The mean nearest-neighbour distance of Ta2W2C3N (Fmm2) as a function of biaxial strain in the (001) plane

The task is to find the biaxial strain in the (001) plane at which Ta2W2C3N (Fmm2) has a mean nearest-neighbour distance of 2.175 Å, to within 0.003 Å. Calculations with PBE, run in VASP, are used for this. Runs can be carried out at -4.5, -3, -1.5 and 0 %, and at no other setting.

A first calculation at 0 % gives 2.213 Å. The current value is too high, and stretching a crystal usually moves its atoms apart. Accordingly, -1.5 % is chosen next. It gives 2.195 Å.

From a linear estimate based on the last two runs, the target should be reached at roughly -3.2 %. The nearest available setting is -3 %, so the next run is made there. It gives 2.176 Å. This meets the target of 2.175 Å within the tolerance. The search is complete.

The table that follows summarizes every run above, ordered as performed.

```
strain (%)  mean nearest-neighbour distance (Å)
0                                         2.213
-1.5                                      2.195
-3                                        2.176
```